## Matching a wanted Young's modulus within crystals of space group I4/mmm

Which of 8 crystals of space group I4/mmm has a Young's modulus of 323.4 GPa, within 10.0 GPa? The Young's modulus is calculated with r2SCAN in the unnamed code, one candidate at a time. Earlier calculations give the mean nearest-neighbour distance of each candidate. The table lists these values.

\begin{tabular}{lr}
\hline
candidate & mean nearest-neighbour distance (Å) \\
\hline
Rb5Ca2As3 & 3.380 \\
Cu2PtRh & 2.614 \\
Ta2NbC3 & 2.215 \\
La3TeS2 & 2.951 \\
Lu3InN4 & 2.346 \\
YSc2N3 & 2.222 \\
CuRuW2 & 2.689 \\
TaMo2 & 2.745 \\
\hline
\end{tabular}

The choice follows a trend seen in earlier results for crystals of space group I4/mmm. Those with a larger mean nearest-neighbour distance mostly have a lower Young's modulus. First comes La3TeS2. Its result is 89.9 GPa. The value falls short of the target. A smaller mean nearest-neighbour distance is called for. YSc2N3 has 2.222 Å and gives 350.4 GPa. From the last two results, a linear estimate gives a mean nearest-neighbour distance of about 2.298 Å. Among the remaining crystals, Lu3InN4 is nearest, at 2.346 Å. The calculation gives 320.7 GPa. This meets the target of 323.4 GPa, so the search ends here.